GaIn3AsN3 (P3m1): reaching a target density by varying the biaxial strain in the (11-20) plane

We vary the biaxial strain in the (11-20) plane for GaIn3AsN3 (P3m1). The goal is a density of 6.284 g/cm³, within 0.010 g/cm³. The calculations use PBE in VASP. Only a fixed set of settings is available. These are -1, 0, +1 and +2 %.

A first run at 0 % gives 6.214 g/cm³. Our value is too low. It is known that stretching a crystal usually lowers its density. This points to -1 % as the next setting. With -1 %, the value is 6.279 g/cm³. This result matches 6.284 g/cm³ within the tolerance. So the search is complete.